Using the unnamed code with r2SCAN+D3(BJ), the band gap is calculated for one candidate at a time, to find which of 12 sheets that contain gallium has a value of 2.59 eV, within 0.04 eV.

From previous calculations, the mean nearest-neighbour distance is known for all of the candidates. These values are collected in the table.

```
candidate	form	mean nearest-neighbour distance (Å)
Al2GaTe3	single layer	2.57
ZnGa2S4	single layer	2.27
Ga3InSe4	single layer	2.47
Ga4Se3S	single layer	2.41
GaInSe2	3 layers	2.51
Ga2TeSe	single layer	2.50
Ga3In3Te4Se2	2 layers	2.61
GaTeCl	3 layers	2.33
Ga4SeS5	single layer	2.25
Ga3In3TeSe5	single layer	2.52
GaIn3Se3S	2 layers	2.52
GaInTe2	single layer	2.68
```

Earlier results for sheets that contain gallium show that those with a larger mean nearest-neighbour distance mostly have a lower value of the band gap. This was used to guide the choice of candidates. The first candidate is Ga3In3TeSe5, and its band gap comes out as 2.08 eV. Since the result is below the target, a crystal with a smaller mean nearest-neighbour distance is chosen next. This is GaTeCl, whose mean nearest-neighbour distance is 2.33 Å, and it gives 2.59 eV. With this value inside the tolerance, this crystal is the one that was looked for.